The shortest interatomic distance of GaN (wurtzite) is to be brought to 1.945 Å, within 0.001 Å, by adjusting the biaxial strain in the plane normal to [001]. Each setting is calculated with PBE using the unnamed plane-wave code. Calculations are available only at the following settings: -2.4, -1.8, -1.2, -0.6 and 0 %.

The search begins at -1.2 %, which gives 1.953 Å. As the result to date is too high, and because stretching a crystal usually moves its atoms apart, the search moves to -1.8 %. This gives 1.945 Å. This is within the tolerance, and the search ends after two runs.